### Biaxial strain in the (0001) plane as a control on the band gap of YSc2In2N5 (R3m)

We sought the biaxial strain in the (0001) plane at which the band gap of YSc2In2N5 (R3m) reached 0.808 eV to within 0.002 eV, using PBE calculations in CP2K 2026.2. Structural relaxation had been done separately, with LDA. Runs were possible only at 0, +0.8, +1.6 and +2.4 %.

Starting at 0 %, we obtained 0.702 eV. With the first run at one end of the range and its value too low, the remaining settings all lay on one side. We ran +0.8 % next and obtained 0.773 eV. The direction was right but the step too small, so we tried +1.6 %. This gave 0.805 eV. Moving further in the same direction, we ran at +2.4 % and obtained 0.813 eV. No available setting reached the target of 0.808 eV within the tolerance. It lay between the results for the neighbouring settings +1.6 % and +2.4 %, of which +1.6 % was closer at 0.805 eV. Drawing a straight line between the two gave about +1.90 %.